Using PBEsol in GPAW, we searched for the pressure giving a lattice parameter a of 5.09 Å for BeSe (zinc blende), to within 0.01 Å. Runs were possible only at 0, 3, 6 and 12 GPa.

We started at 0 GPa, which gave 5.14 Å.

Because pressure usually shortens the lattice parameters, and the value so far was too high, we moved to 6 GPa. It gave 5.03 Å.

From a straight line through the last two points, the target lay at about 2.7 GPa. The run at 3 GPa, the nearest setting, gave 5.08 Å.

The value was within the tolerance, which ended the search.